For ScInN2 (P3m1), the strain normal to the plane is to be brought to -0.948 %, within 0.200 %, by varying the biaxial strain in the (0001) plane. Calculations with PET-OMat-S+D3(BJ) in UPET supply the values. The accessible settings are limited to -1.5, -0.75, +0.75 and +1.5 %.

The first run, at -1.5 %, gives 1.719 %. So far the result is too high. It is known that a crystal that is stretched in a plane usually gets thinner across it. The search therefore moves to +0.75 %, which gives -1.018 %.

This meets the tolerance. The search is complete. By interpolation between the runs, the value of exactly -0.948 % falls at about +0.692 %.